The minimum direct gap of SiO2 (I4_1/amd) is to be brought to 8.600 eV, within 0.005 eV. The required strain along [100] under uniaxial stress is found by runs with HSE06@PBE, done in GPAW 26.7.0. The crystal structures were relaxed beforehand with PBE. This is a different method. The runs are limited to -2.4, -1.6, -0.8 and 0 %.

At 0 %, a first value of 8.561 eV is obtained. Too low a value was returned by the first run. That run had been made at an extreme setting. For this reason the remaining candidates all lie on one side, and -1.6 % is taken next. The result is 8.638 eV. From a linear estimate, the target is expected near -0.81 %. So -0.8 % is used, as the closest setting. The result is 8.601 eV. This is within the tolerance, and the search ends.